Finding the biaxial strain in the (0001) plane that gives MgCdS2 (R-3m) the right density

The aim here is to find the biaxial strain in the (0001) plane at which the density of MgCdS2 (R-3m) reaches 4.513 g/cm³, within 0.008 g/cm³. Calculations with LDA in SIESTA provide the answer. Because runs can only be performed at -1.5, -0.75, 0, +0.75 and +1.5 %, the question comes down to choosing among these settings.

Starting at 0 %, the calculation returns 4.549 g/cm³. It is known that stretching a crystal usually lowers its density. Since the value found so far is too high, the search shifts accordingly to +1.5 %, where the result is 4.470 g/cm³. On a linear estimate, the target lies at about +0.68 %. The nearest setting that can be used is +0.75 %, and it gives 4.509 g/cm³. That is within the tolerance, so the search ends there, after three runs.